## Crystals that contain cadmium with a chosen band gap

We search 12 crystals that contain cadmium for a band gap of 1.17 eV, within 0.08 eV. The calculations use rSCAN in GPAW. One candidate is done at a time. A relaxation with r2SCAN preceded these calculations.

For each candidate the mean atomic mass is available in advance:

| candidate | structure | mean atomic mass (u) |
|---|---|---|
| CdGeP2 | I-42d | 62 |
| In2CdTe4 | Ama2 | 122 |
| Mg2ZnCdS4 | Cm | 44 |
| ZnCdSe2 | P3m1 | 84 |
| Cd2SeS | P-6m2 | 84 |
| Zn2CdS3 | Cmc2_1 | 57 |
| CdSe | wurtzite | 96 |
| Cd2TeSe | P3m1 | 108 |
| Mg2ZnCd3Te6 | C222 | 101 |
| Cd3TeSeS | P3m1 | 96 |
| CdSnSeS | R3m | 86 |
| MnCdSe2 | Cm | 81 |

Earlier data on crystals that contain cadmium help here. Those with a higher mean atomic mass tend to have a smaller band gap. So the mean atomic mass points to the next candidate.

In2CdTe4 is calculated first. It gives 0.69 eV.

The result is below the target. So the next pick is Cd2TeSe, with a lower mean atomic mass of 108 u. It gives 0.61 eV.

Cd2TeSe breaks the rule of thumb. Its result lies further from the target. Other factors besides the mean atomic mass matter. The search continues. Since the result is too low, the next candidate has a lower mean atomic mass. This is Cd3TeSeS, with 96 u. Its result: 0.00 eV.

With Cd3TeSeS the result got worse, not better. So the mean atomic mass is not the whole story. The search continues. Since the result is too low, the next candidate has a lower mean atomic mass. This is CdGeP2, with 62 u. Its result: 1.21 eV.

The tolerance is met, so this is the crystal we wanted.